**The maximum zone-centre phonon frequency without LO shift of crystals of space group P4mm that contain molybdenum: a targeted search**

Aim of this experiment: find, among 11 crystals of space group P4mm that contain molybdenum, one with a maximum zone-centre phonon frequency without LO shift of 260.85 cm⁻¹ (tolerance 10.00 cm⁻¹). Method: PBEsol in the unnamed code, one candidate after the other. The table below lists the mean nearest-neighbour distance of each candidate, known from earlier calculations.

\begin{tabular}{lr}
\hline
candidate & mean nearest-neighbour distance (Å) \\
\hline
CuIrMo2 & 2.622 \\
TiAlWMo & 2.701 \\
ZrTiMo2N4 & 2.148 \\
TiCo3Rh3Mo & 2.537 \\
Mo2Si3Ge & 2.594 \\
TiTaAlMo & 2.729 \\
TiMoGe2 & 2.659 \\
AlRhRuMo & 2.589 \\
NbAlRhMo & 2.663 \\
TaWMo2N2 & 2.143 \\
TiTaMo2 & 2.716 \\
\hline
\end{tabular}

Previous results for crystals of space group P4mm that contain molybdenum suggest a rule we can use here: a larger mean nearest-neighbour distance mostly comes with a lower maximum zone-centre phonon frequency without LO shift. We pick candidates accordingly. We begin with CuIrMo2. Result: 217.16 cm⁻¹. The result is below the target. We therefore choose a candidate with a smaller mean nearest-neighbour distance, namely TiCo3Rh3Mo (2.537 Å), and obtain 265.67 cm⁻¹. This is within tolerance: TiCo3Rh3Mo, with 265.67 cm⁻¹ (target 260.85 cm⁻¹, two runs in total).